The aim is a crystal with a change in volume per atom of -0.769 %, within 0.100 %, chosen from 8 iron-doped crystals. Candidates are calculated one by one with SevenNet-0 in SevenNet.

I start from the distance to the site's neighbours of the candidates, which is known from earlier calculations:

```json
[
  {"candidate": "ZrHfSi2O8", "crystal structure": "I-4m2", "defect": "Fe-doped, cell of 36 atoms", "mean distance to neighbours (Å)": 1.80},
  {"candidate": "Ti3Ir", "crystal structure": "Pm-3n", "defect": "Fe-doped, cell of 32 atoms", "mean distance to neighbours (Å)": 2.75},
  {"candidate": "PtRhO4", "crystal structure": "Cmmm", "defect": "Fe-doped, cell of 24 atoms", "mean distance to neighbours (Å)": 2.01},
  {"candidate": "ScBiO3", "crystal structure": "R3c", "defect": "Fe-doped, cell of 30 atoms", "mean distance to neighbours (Å)": 2.08},
  {"candidate": "KNaVF6", "crystal structure": "F-43m", "defect": "Fe-doped, cell of 36 atoms", "mean distance to neighbours (Å)": 1.96},
  {"candidate": "AlGaIn2N4", "crystal structure": "P2_1", "defect": "Fe-doped, cell of 32 atoms", "mean distance to neighbours (Å)": 2.02},
  {"candidate": "Mg2AlAgS4", "crystal structure": "I-42m", "defect": "Fe-doped, cell of 64 atoms", "mean distance to neighbours (Å)": 2.34},
  {"candidate": "HfTiPb2O6", "crystal structure": "Pmm2", "defect": "Fe-doped, cell of 40 atoms", "mean distance to neighbours (Å)": 2.01}
]
```

I rely on a pattern seen earlier for iron-doped crystals: those with a larger distance to the site's neighbours mostly show a smaller change in volume per atom.

Starting with Fe-doped KNaVF6, I get 1.432 %. Since the value lies above the target, I choose a crystal with a larger distance to the site's neighbours. This is Fe-doped Mg2AlAgS4 (2.34 Å), which gives -0.618 %. The result is too high. The next candidate should have a larger distance to the site's neighbours, so I take Fe-doped Ti3Ir, with 2.75 Å, and obtain -0.815 %. That is within the tolerance, so this is the crystal I was looking for.